The target is a mean nearest-neighbour distance of 1.974 Å, within 0.020 Å, among 9 crystals with the rutile structure. Calculations with SevenNet-0 in SevenNet were done for one candidate at a time. The table below gives the mean atomic mass of every candidate, which was known beforehand.

| candidate | mean atomic mass (u) |
|---|---|
| IrSe2 | 116.7 |
| IrS2 | 85.4 |
| VO2 | 27.6 |
| Zr2N | 65.5 |
| NbS2 | 52.3 |
| PdF2 | 48.1 |
| NiF2 | 32.2 |
| SiS2 | 30.7 |
| MnF2 | 31.0 |

In earlier results for crystals with the rutile structure, the mean atomic mass and the mean nearest-neighbour distance mostly rise together, with a higher mean atomic mass going with a larger mean nearest-neighbour distance, and this guided the choice.

The search started with NbS2, giving a mean nearest-neighbour distance of 2.441 Å. The value is above the target, so the next candidate has a lower mean atomic mass. This is VO2 (27.6 u), which gives 1.944 Å. The last two results give a linear estimate of about 29.1 u for the mean atomic mass. Among those left, SiS2 comes nearest at 30.7 u, and its result is 2.202 Å. The closest result obtained was 1.944 Å, for VO2. According to the trend in the results and the guiding rule, a mean atomic mass between 27.6 u and 30.7 u would be needed, but no candidate left to try had a value in that range, and so the search was brought to an end at this point.